Finding a crystal with a given effective hole mass among crystals of four elements

We are looking for an effective hole mass of 1.06 mₑ, within 0.05 mₑ, among 12 crystals of four elements. The effective hole mass is calculated for one crystal at a time, with PBEsol in the unnamed plane-wave code. We start from the minimum direct gap of the candidates, which earlier calculations provide:

| candidate | structure | minimum direct gap (eV) |
|---|---|---|
| AlGa2In3P6 | C222 | 1.15 |
| SiGe2SnO8 | P-1 | 1.80 |
| Cs2Sn2Br3Cl3 | Pmm2 | 0.39 |
| SrLa3As3S | P-6m2 | 0.95 |
| NaGa2AgTe4 | I-4 | 0.72 |
| LaScAl2O6 | P-3m1 | 3.88 |
| BaZrGa2O6 | P4/mmm | 2.23 |
| AlGa3As2P2 | Cm | 1.17 |
| NaMg2AlTe4 | I-42m | 2.15 |
| ZnHgPb2S4 | Cm | 0.86 |
| KLaHf2O6 | Amm2 | 3.68 |
| MgZnCd2Se4 | Amm2 | 0.97 |

This trend holds for crystals of four elements in earlier results: a larger minimum direct gap mostly comes with a larger effective hole mass. It helps us decide which candidate to try.

Starting with AlGa3As2P2, we get 0.17 mₑ. Since the result is too low, BaZrGa2O6 comes next. Its minimum direct gap of 2.23 eV is larger. The calculation gives 1.09 mₑ. So this crystal is the one we were looking for.